Searching crystals that contain gallium for a chosen band gap

We search 13 crystals that contain gallium for a band gap of 0.802 eV, within 0.080 eV, calculating one candidate at a time with SCAN in VASP. Before these calculations, we relax the crystal structures with PBE.

The table lists the mean atomic mass of each candidate, which we already know.

| candidate | mean atomic mass (u) |
|---|---|
| AlGaInAs3 (P3m1) | 72.7 |
| GaBBi4Sb2 (P3m1) | 145.0 |
| Sc2Al3GaN6 (P4mm) | 27.1 |
| AlGa3Sb2As2 (R3m) | 78.7 |
| Al3Ga3Sb3As2P (P31c) | 69.7 |
| Ga2In2SbN3 (P1) | 66.6 |
| Y6ScGaN8 (C2/m) | 47.5 |
| Al2GaInP4 (Cm) | 45.3 |
| Sc2GaN3 (I4/mmm) | 33.6 |
| Al2Ga3BiN6 (P3m1) | 46.3 |
| AlGaIn2O6 (Cm) | 42.2 |
| Ga2Ge2O7 (C2/c) | 36.1 |
| YGaBi2 (P3m1) | 144.1 |

For crystals that contain gallium, earlier results link a higher mean atomic mass to a smaller band gap in most cases. We let this steer the search.

The first candidate is Ga2In2SbN3. It gives 0.000 eV.

The value is too low. Next comes Ga2Ge2O7, whose mean atomic mass of 36.1 u is lower, and it gives 2.972 eV.

The last two results, on a straight line, place the target at a mean atomic mass near 58.4 u. Y6ScGaN8 lies closest with 47.5 u and gives 0.792 eV.

With this crystal the search is complete after three runs, since it is the one we are looking for.